## Matching a prescribed band gap within a set of crystals that contain magnesium

To find which of 10 crystals that contain magnesium reaches a band gap of 1.06 eV within 0.10 eV, the candidates are calculated one by one with optB88-vdW in VASP. Structural relaxation had already been done with r2SCAN, and the calculations use those structures.

The mean atomic mass is already known for every candidate and is listed below.

```
candidate           mean atomic mass (u)
MgSc2GeO6 (P2_1/c)                    28
MgZnCd2Te4 (Cm)                      103
Mg2CdWTe6 (Imm2)                     111
MgHg4Se5 (I-4m2)                     122
La2Mg17 (R-3m)                        36
MgZn3O4 (Cmmm)                        36
MgZrTiO5 (Cmc2_1)                     30
MgSiAs2 (I-42d)                       51
Mg2NbO3 (Immm)                        32
Mg2Cd2TeS3 (R3m)                      62
```

Among crystals that contain magnesium, a higher mean atomic mass has mostly gone with a smaller band gap in earlier results, and the choice of candidates follows this.

A first calculation for MgZrTiO5 yields 3.29 eV. Since the value is too high, a crystal with a higher mean atomic mass is chosen next. This is MgZnCd2Te4, with 103 u, and it gives 0.99 eV. The tolerance is satisfied, which identifies this crystal as the one the search was looking for.